**Screening crystals that contain lead for a specified mean nearest-neighbour distance**

Candidates: 13 crystals that contain lead. Target: a mean nearest-neighbour distance of 2.12 Å, within 0.04 Å. Method MACE-MPA-0, code MACE, one candidate per run. The table below lists the mean atomic mass already known for each candidate.

| candidate | mean atomic mass (u) |
|---|---|
| ZrHf2Pb3O9 (Amm2) | 80.9 |
| HfAu2PbO4 (P-3m1) | 105.5 |
| Pb5SeS4 (Immm) | 124.3 |
| Sn3PbS4 (R-3m) | 86.4 |
| ZnPbTeSe (R3m) | 119.8 |
| Pd4SiPb (Pmmn) | 110.2 |
| Pb3Te2S (I4/mmm) | 151.5 |
| Pb2TeSe (P-4m2) | 155.2 |
| Pt2Pb3SeS4 (Cm) | 121.9 |
| SrAl2PbO6 (P4/mmm) | 44.5 |
| MgPb2Se2S (Immm) | 104.8 |
| Pb8Se5S3 (Pmm2) | 134.3 |
| Si5Pb3 (Pmm2) | 95.3 |

The choice follows a trend seen in earlier results for crystals that contain lead: where the mean atomic mass is higher, the mean nearest-neighbour distance is mostly larger.

The first candidate is Pb2TeSe, with a calculated mean nearest-neighbour distance of 3.02 Å. The result exceeds the target. Next is a crystal with a lower mean atomic mass, Sn3PbS4 (86.4 u), which gives 2.94 Å. This is too high, so the next candidate has a lower mean atomic mass: SrAl2PbO6, with 44.5 u. It gives 2.07 Å. The result falls short of the target. Next is a crystal with a higher mean atomic mass, ZrHf2Pb3O9 (80.9 u), which gives 2.12 Å. The target of 2.12 Å is met by ZrHf2Pb3O9, at 2.12 Å, after four runs.